For Mn (bcc), the pressure is sought at which the Fermi velocity equals 3.030 ×10⁵ m/s to within 0.030 ×10⁵ m/s. Each run uses PBE in FLEUR. The crystal structures were relaxed beforehand with PBEsol. Calculations are available only at 0, 3, 6 and 9 GPa.

We start at 3 GPa, which gives 2.945 ×10⁵ m/s.
This is too low, and one run does not show in which direction to go, so a second run is made at 0 GPa. It gives 2.867 ×10⁵ m/s.
A straight line through the last two runs reaches the target at about 6.3 GPa. The nearest available setting is 6 GPa, which gives 3.044 ×10⁵ m/s.
The target is reached at 6 GPa, where the value is 3.044 ×10⁵ m/s. In total, three runs were made.